We want the biaxial strain in the (0001) plane at which Al2O3 (R-3c) has a strain normal to the plane of -0.395 %. A tolerance of 0.090 % is allowed. The runs use rigid-ion Morse in LAMMPS. Runs are possible only at -1.5, -0.75, +0.75 and +1.5 %.

First run: +1.5 %. Result: -0.889 %. We try +0.75 % next, because the value is too low and a crystal that is stretched in a plane usually gets thinner across it. The run gives -0.446 %. Close enough. The search stops after two runs.